**Adjusting pressure to set the lattice parameter a of Sr2TiSnO6 (P4/mmm)**

The aim was a lattice parameter a of 3.9800 Å for Sr2TiSnO6 (P4/mmm), with a tolerance of 0.0030 Å, reached by varying the pressure. All runs were done in LAMMPS 22 Jul 2025 at the rigid-ion Morse level. Runs were available for 0, 2, 4 and 8 GPa, and only for these.

The search began at 8 GPa, which gave 3.9522 Å. It is known that pressure usually shortens the lattice parameters. With the value too low, 4 GPa was chosen next and gave 3.9807 Å.

The result lay within the tolerance of the target, so no further runs were made. By interpolating between the runs, the setting for exactly 3.9800 Å was estimated at about 4.10 GPa.